# Thickness of a film with (010) faces needed for a given mean nearest-neighbour distance of Nb2WCN2 (Amm2)

This search looks for the thickness of a film with (010) faces at which Nb2WCN2 (Amm2) has a mean nearest-neighbour distance of 2.132 Å, within 0.002 Å. Each run uses PBEsol in the unnamed plane-wave code. Runs are available only at 4.4, 5.9, 7.3 and 8.8 Å.

Starting at 5.9 Å, the calculation gives 2.098 Å. The value falls short of the target. With only one run the direction is unclear. At 8.8 Å, the second run gives 2.131 Å. This value lies close enough to the target of 2.132 Å. The search is complete.